Zr3HfO8 (P-4m2): determination of the strain along [001] under uniaxial stress that yields a target minimum direct gap

For Zr3HfO8 (P-4m2), the strain along [001] under uniaxial stress is varied until the minimum direct gap comes within 0.005 eV of 4.132 eV, with each setting calculated in Quantum ESPRESSO 7.5 at the PBE level. Only the settings -3, -2, -1 and 0 % are available for runs.

The search is started at 0 %, where 4.142 eV is found. Because the first run was placed at the end of the available range and its value was too high, the search is restricted to the settings on one side. The next run uses −1 %, and 4.118 eV is obtained. The search is closed without a setting that meets the tolerance. For −1 % and 0 %, neighbouring settings, the results enclose the target of 4.132 eV, but both miss it by more than allowed. 0 % gives the closer result, 4.142 eV. From a linear fit through the two results, about −0.4 % is estimated for the target.